This section searches 14 crystals that contain gallium for a minimum direct gap of 0.545 eV, with a tolerance of 0.100 eV. The calculations use LDA in CP2K and proceed candidate by candidate.

The table below lists the volume per atom of each candidate, as known from earlier calculations.

\begin{tabular}{lr}
\hline
candidate & volume per atom (Å³) \\
\hline
AlGaInN3 (Cm) & 12.10 \\
Y2AlGaN4 (P2/m) & 11.29 \\
Al5GaN6 (P31m) & 10.33 \\
GaIn4P5 (Imm2) & 23.79 \\
ScAl4GaN6 (Cm) & 10.89 \\
Ga2CdO4 (spinel) & 11.29 \\
Al3GaH12 (R-3m) & 11.23 \\
Ga3AlN4 (Cm) & 10.96 \\
GaInS2 (P-3m1) & 22.82 \\
ZnAlGaO4 (R3m) & 10.13 \\
Sc4GaN5 (C2/m) & 10.59 \\
GaIn2AsP2 (P3m1) & 24.02 \\
Ga2In3P5 (R3m) & 22.81 \\
Al2GaN3 (I4/mmm) & 8.48 \\
\hline
\end{tabular}

Among crystals that contain gallium, a larger volume per atom has in earlier results mostly gone together with a smaller minimum direct gap. The search draws on this tendency.

Starting with Ga3AlN4, we obtain 2.517 eV.

Since the value is too high, the next candidate should have a larger volume per atom. For Ga2In3P5 (22.81 Å³), the result is 0.508 eV.

With this result the target is met within the tolerance. This crystal is the answer, and the search took two runs.